Calculations with PBE+D3(BJ) in CP2K 2026.2 determine the pressure at which the mean nearest-neighbour distance of HgTe (zinc blende) comes to 2.757 Å, within 0.006 Å. Calculations are available only at 0, 2, 4, 6 and 8 GPa.

The search begins at 8 GPa, giving 2.721 Å. With the value too low and given that pressure usually brings the atoms closer together, the next run uses 4 GPa. It gives 2.774 Å. By a straight line through the last two results, the target lies at about 5.3 GPa. Run at the nearest setting, 6 GPa: 2.745 Å. Between the neighbouring settings 4 GPa and 6 GPa, the results pass the target 2.757 Å without either coming within the tolerance. Setting 6 GPa comes closest, with 2.745 Å. By linear interpolation the target would be reached at about 5.2 GPa.